The aim is to find which of 12 crystals that contain bismuth has a formation energy of −2.6369 eV/atom, within 0.1000 eV/atom. The formation energy is calculated with PBE in GPAW 26.7.0, one candidate at a time.

The table lists each candidate together with its mean atomic mass, which is already known.

```
candidate          mean atomic mass (u)
TaBiO4 (Cmmm)                     75.65
La2TiBiO6 (R3)                    63.07
MnCu7Bi4 (Amm2)                  111.31
Co3Bi2Te2 (C2/m)                 121.42
Mn2BiCl (P-6m2)                   88.58
Au5Bi (R32)                      198.97
Y2GaSn2Bi (Amm2)                 115.66
NaBiO2 (C2/c)                     65.99
CoAg2Bi (Heusler)                120.91
Nb2BiAsS4 (P-3m1)                 74.74
GaIr2Bi (P-6m2)                  165.79
LaAl2BiO6 (R3)                    49.78
```

For crystals that contain bismuth, earlier results show a general trend: where the mean atomic mass is higher, the formation energy is mostly higher. This trend guides the choice.

For the first candidate, Au5Bi, the calculated formation energy is 0.0307 eV/atom.

Because the last result is too high, the search moves to a crystal with a lower mean atomic mass, namely Mn2BiCl (88.58 u). The result is 0.1553 eV/atom.

The value for Mn2BiCl runs against the expected trend and lies further from the target. Other factors besides the mean atomic mass play a part, and the search continues. Because the last result is too high, the search moves to a crystal with a lower mean atomic mass, namely La2TiBiO6 (63.07 u). The result is −2.6985 eV/atom.

That result is within the tolerance, so this is the crystal that was sought.